The question now is which of 11 crystals of four elements has a transverse speed of sound of 3.11 km/s, to within 0.05 km/s. I calculate the transverse speed of sound with PBE in VASP, one candidate at a time.

The table below lists the volume per atom of every candidate, taken from earlier calculations.

| candidate | structure | volume per atom (Å³) |
|---|---|---|
| GaIn3SbP3 | R3m | 27.262 |
| Ti3NiPt2Ge3 | I-4m2 | 17.018 |
| LiLaSn2O6 | Fm-3m | 13.406 |
| NaLi2Rh3O6 | C2/m | 10.240 |
| NaAsSeS | R3m | 22.069 |
| NbCu3Se3S | R3m | 22.898 |
| SrHfAl2O6 | P4/mmm | 10.220 |
| LuY2ScO6 | R3 | 13.645 |
| Al5SbAs3P | Imm2 | 24.197 |
| Li2Y2MgSn | P-6m2 | 24.435 |
| KScPBr | R3m | 27.152 |

I rely on a pattern seen earlier for crystals of four elements: those with a larger volume per atom mostly show a lower transverse speed of sound.

My first choice is GaIn3SbP3, with a result of 2.46 km/s.

The result is too low. The next candidate should have a smaller volume per atom, so I take NaAsSeS, with 22.069 Å³, and obtain 2.58 km/s.

That is too low, so I turn to a crystal with a smaller volume per atom: Ti3NiPt2Ge3, at 17.018 Å³. It gives 2.71 km/s.

The value falls short, so I look for a smaller volume per atom and pick LiLaSn2O6, at 13.406 Å³. Its result is 3.67 km/s.

A linear estimate from the last two runs gives a volume per atom of about 15.513 Å³. The closest candidate still available is LuY2ScO6, at 13.645 Å³, and it comes out at 3.41 km/s.

This is where the search ends without a match. The rule and the results both point to a volume per atom between 13.645 Å³ and 17.018 Å³, and no untried candidate has one there. The nearest result belongs to LuY2ScO6, at 3.41 km/s.